Finding a suitable band gap among crystals of three elements

One by one, 14 crystals of three elements are calculated with LDA in ABINIT, with the goal of finding a band gap of 0.759 eV within 0.100 eV. Before these calculations, the crystal structures had been relaxed with PBEsol. For every candidate, the mean atomic mass is known in advance and is given in the following table.

| candidate | mean atomic mass (u) |
|---|---|
| YSc3Ag4 (Im-3m) | 82 |
| WSi3O8 (C2) | 33 |
| Cd2SeS (R3m) | 84 |
| GaAlSb2 (P-4m2) | 85 |
| LiZnP (half-Heusler) | 34 |
| VInO4 (P-42_1m) | 38 |
| TaVN2 (P-3m1) | 65 |
| TiSi2O6 (C2) | 22 |
| AlSb2P3 (I-4m2) | 61 |
| CaMg2N2 (P-3m1) | 23 |
| LiOsO3 (R3c) | 49 |
| HfGeO4 (Pmmn) | 53 |
| Na3TaS4 (P-43m) | 47 |
| Si5GeC6 (P3m1) | 24 |

The choice of candidates is guided by earlier results for crystals of three elements, in which a higher mean atomic mass usually came with a smaller band gap.

The first candidate is LiOsO3, and its band gap comes out as 0.000 eV. Being below the target, this result leads us to VInO4, which has a lower mean atomic mass of 38 u. The calculation returns 0.820 eV. That crystal meets the target within the tolerance, so the search concludes here, having taken two runs.